In this exercise, the share of Zr replaced by Hf is varied until the volume per atom of ZrSiS (P4/nmm) equals 16.452 Å³ within 0.020 Å³. The values are calculated with PET-OMat-S+D3(BJ) using UPET 0.3.1. Runs may be carried out at 0, 25, 50, 75 and 100 %, and at no other settings.

A first calculation at 75 % gives a value of 16.258 Å³. Because the value is too low and its dependence on the setting is not yet known, a second run follows at 100 %. It gives 16.172 Å³. A straight line through the last two runs reaches the target at about 19 %. The nearest available setting is 25 %, which gives 16.450 Å³. This lies within the tolerance of the target, and the search ends here after three runs.